# Finding the biaxial strain in the (001) plane that gives MnFe2Ni9 (P4/mmm) a chosen volume per atom

For MnFe2Ni9 (P4/mmm), the task is to locate the biaxial strain in the (001) plane that gives a volume per atom of 11.34 Å³, with a tolerance of 0.01 Å³. The runs are done with MEAM in LAMMPS. The calculations can only be run at the following settings: -0.8, 0, +0.8 and +1.6 %.

The search begins at +1.6 %, where the value is 11.42 Å³.

Our current result is too high. We know from physics that stretching a crystal usually gives it more volume. This points to +0.8 % as the next setting, and the calculation gives 11.34 Å³.

This agrees with the target within the tolerance, which concludes the search.